## Finding the right biaxial strain in the (0001) plane for a chosen volume per atom in GeSe (R3m)

We look for the biaxial strain in the (0001) plane that gives GeSe (R3m) a volume per atom of 21.548 Å³, within 0.030 Å³. Each run is a PBEsol calculation in GPAW. Runs were possible at a fixed set of settings only. These were -1, 0, +1 and +2 %.

We start at 0 %. The result is 21.731 Å³. The search tries −1 % next and gets 21.540 Å³. The reason for this choice is simple. The value was too high, and stretching a crystal usually gives it more volume.

That meets the target of 21.548 Å³, so the search is over. The runs suggest, by interpolation, that 21.548 Å³ itself is reached at about −0.96 %.